Search over pressure for a given maximum zone-centre phonon frequency without LO shift of CdSe (zinc blende)

This part of the data set records a search for the pressure that brings the maximum zone-centre phonon frequency without LO shift of CdSe (zinc blende) to 167.1 cm⁻¹, to within 2.0 cm⁻¹, using calculations with PBEsol in Quantum ESPRESSO 7.5. Because runs are possible only at 0, 2, 4, 6 and 8 GPa, any setting outside this list lies beyond what the data set can address.

The initial run is made at 6 GPa and gives 196.1 cm⁻¹. The value is above the target. Since one run alone does not tell in which direction to go, a second one follows at 4 GPa, giving 187.4 cm⁻¹.

From a straight line through the previous two points, the target should lie at about -0.7 GPa. The run at 0 GPa, the closest setting available, returns 167.0 cm⁻¹. With this the search was complete, since the result is within the tolerance.

The following table records each of the runs described above, kept in the order in which they were made.

```
pressure (GPa),"max. phonon at Γ, no LO shift (cm⁻¹)"
6,196.1
4,187.4
0,167.0
```